Calculations with HSE06 in VASP 6.6.1 are used to find the share of Se replaced by Te at which Ga2Se3 (Cc) has a density of 4.94 g/cm³, to within 0.03 g/cm³. At settings other than 0, 33.3, 66.7, 83.3 and 100 %, no runs could be done.

The first run, at 100 %, gives 5.44 g/cm³. With the first run at the limit of the range and its value too high, only the settings on the far side were left to try. 83.3 % came next and gave 5.30 g/cm³. The last two runs give a linear estimate of about 40 %. The nearest setting to this is 33.3 %, where the result is 5.09 g/cm³. The value approached the target but did not reach it, so 0 % is tried next and gives 4.93 g/cm³. This meets the target within the tolerance, which ended the search. If the runs are interpolated, the setting for exactly 4.94 g/cm³ is about 2.1 %.